Question: at which biaxial strain in the (0001) plane does the strain normal to the plane of Ta4CoRuMo2 (R-3m) reach 2.172 %, within 0.200 %? Calculations with PBEsol in VASP 6.6.1 are used to answer it. For this search, runs are limited to -2, -1, +1 and +2 %.

At +2 %, the first calculation yields -1.706 %. With the result too low, the search turns to the side indicated by physics: a crystal that is stretched in a plane usually gets thinner across it. Accordingly, +1 % is run next and returns -0.888 %.

A straight line through the two latest results gives about -2.7 %. The nearest setting that can be used is -2 %. It gives 2.051 %. This meets the target of 2.172 % within the tolerance, and the search is complete after three runs.